The task is to pick from 8 films that contain titanium the one whose density of states near the Fermi level is 1.1 states/eV per atom, to within 0.1 states/eV per atom. Each candidate in turn is calculated with r2SCAN, using GPAW 26.7.0.

Earlier calculations give the mean nearest-neighbour distance of each candidate:

```
candidate        crystal structure                     film  mean nearest-neighbour distance (Å)
TiGe2(001)                    Fddd                   10.9 Å                               2.6197
Ti2SiGe(100)                Pmn2_1                    9.2 Å                               2.4978
TiTaSi4(110)                  F222                    8.3 Å                               2.5117
Ti3Ta2(0001)                     –  12 Å, Ta at the surface                               2.8848
Ti2AlCu(110)                  Pmmm                    9.2 Å                               2.6561
TiCu2(001)                    Cmcm                    4.4 Å                               2.5163
TiAl(101)                   P4/mmm                    9.2 Å                               2.7731
ZrTiSi2Ge2(100)                 C2                    4.4 Å                               2.5029
```

A guide for films that contain titanium: when the mean nearest-neighbour distance is larger, the density of states near the Fermi level is mostly higher. Earlier results show this. First comes TiGe2(001), with a result of 0.7 states/eV per atom. This lies below the target. We move to a larger mean nearest-neighbour distance and pick TiAl(101) (2.7731 Å). It gives 1.1 states/eV per atom. This is the crystal we looked for.